This experiment searches 9 crystals of space group C2 for an effective hole mass of 0.5 mₑ, allowing 0.1 mₑ either way. Each candidate is calculated separately with LDA, using the unnamed plane-wave code. Earlier calculations give the band gap for every candidate, as the following table shows.

```
candidate	band gap (eV)
LaYNb2O8	3.51
LaNb2AlO8	3.04
YScAl3GaN6	1.64
Mg2ZnCd2HgTe6	0.90
Mg5CdTe6	0.33
LaScNb2O8	3.24
Zn2Cd4Te4SeS	0.51
LaLuNb2O8	3.49
ZrHf2GeO8	2.95
```

Earlier results for crystals of space group C2 show that those with a larger band gap mostly have a larger effective hole mass. This guides the choice of the next candidate. LaYNb2O8 is calculated first, and its effective hole mass is 1.8 mₑ. The result lies above the target, which points to a smaller band gap. The next candidate is YScAl3GaN6, with 1.64 eV, and it gives 0.5 mₑ. With this the search is complete. This crystal meets the target of 0.5 mₑ within the tolerance.